We search 13 films that contain niobium for a density of states near the Fermi level of 0.53 states/eV per atom, within 0.03 states/eV per atom, calculating one candidate at a time with LDA in VASP.

Earlier calculations already give the mean nearest-neighbour distance of each candidate, so we list them here.

```
candidate       crystal structure                    film  mean nearest-neighbour distance (Å)
NbWMo(010)                   Fmm2                   6.7 Å                               2.6957
TiTaNbMo3(010)               Cmm2                   4.5 Å                               2.5623
Nb2AsP(010)                  Imm2                   6.8 Å                               2.4831
TiNb2Al9(100)                C2/m                   6.8 Å                               2.6361
NbW2CN2(11-20)              P-6m2                   7.2 Å                               2.0992
Ta2NbCN2(010)                Amm2                   4.6 Å                               2.0063
TaNb2N3(11-20)                  –  9 Å, Ta at the surface                               2.1276
NbAlRu2(110)              Heusler                   6.4 Å                               2.5725
NbWO4(100)                   Cmmm                  13.9 Å                               1.9561
Ti2NbN3(001)               I4/mmm                   6.4 Å                               2.0722
HfNbN2(11-20)               P-3m1                   4.5 Å                               2.0374
NbAlN2(11-20)               P-3m1                   5.8 Å                               1.9533
Zr2NbB6(11-20)                  –  9 Å, Nb at the surface                               1.9987
```

If we look at earlier results for films that contain niobium, a larger mean nearest-neighbour distance mostly comes with a higher density of states near the Fermi level. We choose the next candidate with that in mind.

Our first calculation, for Ti2NbN3(001), gives a density of states near the Fermi level of 0.37 states/eV per atom. Too low. We move to a larger mean nearest-neighbour distance and take TaNb2N3(11-20), whose mean nearest-neighbour distance is 2.1276 Å. It gives 0.55 states/eV per atom. This crystal fits 0.53 states/eV per atom, and the search ends here after two runs.